# Matching the mean nearest-neighbour distance of Li2S (antifluorite) to a target by changing the pressure

Calculations with MS2 in GPAW are used to find at which pressure the mean nearest-neighbour distance of Li2S (antifluorite) comes to 2.43 Å, within 0.01 Å. Calculations can be done at 0, 1.5, 3 and 6 GPa only.

The first run, at 0 GPa, gives 2.46 Å. So far the value is too high. We know that pressure usually brings the atoms closer together. The search therefore moves to 3 GPa and obtains 2.41 Å. From a straight line through the last two points, the target lies at about 1.8 GPa. The run at 1.5 GPa gives 2.43 Å. This lies within the tolerance. The search stops here, after three runs.